## Pressure required for a given mean nearest-neighbour distance of Ba2ZrSnO6 (Fm-3m)

For Ba2ZrSnO6 (Fm-3m), the pressure is adjusted until the calculated mean nearest-neighbour distance lies within 0.0010 Å of 2.2359 Å. All runs use AM05 in Quantum ESPRESSO 7.5. Only the settings 0, 1.5, 3 and 4.5 GPa can be computed.

The first run, at 0 GPa, gives 2.2433 Å. Present result: too high. Relevant relation: pressure usually brings the atoms closer together. Next setting: 3 GPa. Result at 3 GPa: 2.2288 Å. Assuming a straight line through the last two results, the target lies near 1.5 GPa. The run is made at the closest available setting, 1.5 GPa, and gives 2.2359 Å. The deviation from 2.2359 Å is within the tolerance. The search is complete after three runs.